The question is which of 14 crystals that contain sulfur has a density of 6.850 g/cm³, within 0.100 g/cm³. I calculate the density with rev-vdW-DF2 in CP2K, one candidate at a time. The table below gives the known mean atomic mass of each candidate.

```
candidate,structure,mean atomic mass (u)
MoSeS,P3m1,69.0
W3MoTe4S4,Pm,107.2
ZrSeS,C2/m,67.4
ZnCd3S4,P3m1,66.4
TaWS4,P-3m1,82.2
Rb2Pd3S4,Fddd,68.7
Zn2TeS,P-4m2,72.6
WMoTeS3,P3m1,83.9
HfSeS,P2/m,96.5
WMoS4,P-6m2,68.0
W3MoSe6S2,P3m1,98.8
NbWTe2S2,Cm,99.3
NbW3S8,Pm,75.1
Cd2SeS,P-4m2,84.0
```

Earlier results for crystals that contain sulfur show that those with a higher mean atomic mass mostly have a higher density. I used this to guide the choice.

I began with W3MoSe6S2. Its density comes out as 8.145 g/cm³. Above the target, so next comes Cd2SeS, whose mean atomic mass is lower at 84.0 u. It gives 5.025 g/cm³. A straight line through the last two results puts the target at a mean atomic mass of about 92.7 u. Of the remaining candidates, HfSeS comes nearest (96.5 u), and it gives 6.783 g/cm³. This crystal meets the criterion, so I stopped after three runs.